The target is a volume per atom of 18.823 Å³ for Re2Mo2Se3S5 (Cm), within 0.050 Å³, and the variable to adjust is the biaxial strain in the (100) plane. Each run was a calculation with PBE+D3(BJ) in the unnamed plane-wave code. In practice, runs were possible at the following settings and no others: 0, +1.2, +2.4 and +3.6 %.

At 0 %, the first calculation gives 17.897 Å³. It is known that stretching a crystal usually gives it more volume. As the result up to this point was too low, this pointed towards +2.4 %, which gave 18.494 Å³.

A linear estimate based on the last two runs gives about +3.7 %. The nearest available setting is +3.6 %, and there the result is 18.801 Å³. This is within the tolerance, so the search ended here.

For reference, every run is summarised in the following table in the order it was performed.

```
strain (%)  volume per atom (Å³)
0                         17.897
2.4                       18.494
3.6                       18.801
```